## Target minimum direct gap of In7As3P4 (Cm): scan in biaxial strain in the (001) plane

At which biaxial strain in the (001) plane does In7As3P4 (Cm) reach a minimum direct gap of 0.531 eV, within 0.020 eV? This is determined by calculations with r2SCAN in VASP 6.6.1. The calculations use structures previously relaxed with PBEsol. The permitted settings are -1.2, 0, +1.2 and +2.4 %. No other values can be requested.

The search starts at 0 %, which gives 0.677 eV.

Since the result exceeds the target and one run cannot show the trend, +1.2 % is tried next. Result: 0.535 eV. The result matches 0.531 eV within the tolerance. The search ends after two runs.